Sought here is the share of Ba replaced by Sr at which BaAlGeH (P3m1) attains a transverse speed of sound of 2.89 km/s, within 0.01 km/s, as calculated with PBEsol in VASP. Calculations can only be run at 0, 33.3, 66.7 and 100 %.

Starting at 33.3 %, the calculation yields 2.97 km/s. Since the value is too high and the direction is not yet known, a second run follows at 0 %, giving 2.90 km/s. Since the result falls within the tolerance of the target, the search ends.